### Mean nearest-neighbour distance of Al2NiCu (P4/mmm) as a function of biaxial strain in the (001) plane

A series of MACE-MPA-0 calculations with MACE was used to identify the biaxial strain in the (001) plane at which the mean nearest-neighbour distance of Al2NiCu (P4/mmm) comes to 2.5219 Å, within 0.0008 Å. Calculations are available only at the following settings: -2, -1, 0, +1 and +2 %.

An initial calculation at 0 % yields 2.5114 Å. Because stretching a crystal usually moves its atoms apart, a value that is too low indicates on which side the target lies. The next run was therefore made at +1 % and yielded 2.5161 Å. A straight line through the last two runs reaches the target at about +2.2 %. The nearest available setting, +2 %, gives 2.5223 Å. The result is within the tolerance, so no further runs were required.